We looked for a crystal with a mean nearest-neighbour distance of 1.97 Å, within 0.02 Å, among 12 crystals of space group P3m1. Each candidate was calculated in turn with MACE-MPA-0 in MACE 0.3.16.

The values of the mean atomic mass, known in advance for each candidate, are collected below.

| candidate | mean atomic mass (u) |
|---|---|
| NbAlCN | 36.48 |
| ZrHfSnPb3O9 | 76.93 |
| Ta2NbVC2 | 88.30 |
| CoNiSeS | 57.16 |
| Zn3HgO4 | 57.59 |
| MnZnS2 | 46.11 |
| Nb2Si3C5 | 33.01 |
| Be2Cd4Se3S3 | 66.73 |
| ZnHg2Te2S | 125.64 |
| ZrMoCN | 53.30 |
| Sc3In3B2N8 | 38.31 |
| Si3Sn2C3 | 44.71 |

Previous results had indicated that, among crystals of space group P3m1, a higher mean atomic mass usually meant a larger mean nearest-neighbour distance, and candidates were chosen with this in view. For ZnHg2Te2S, the first candidate, the mean nearest-neighbour distance was 2.69 Å. The result exceeded the target, and a candidate with a lower mean atomic mass was chosen, MnZnS2 at 46.11 u. This gave 2.38 Å. Since the result was too high, the search moved to Nb2Si3C5, a crystal with a lower mean atomic mass of 33.01 u. Its value was 1.96 Å. After three runs, Nb2Si3C5 was found to meet the target, with 1.96 Å.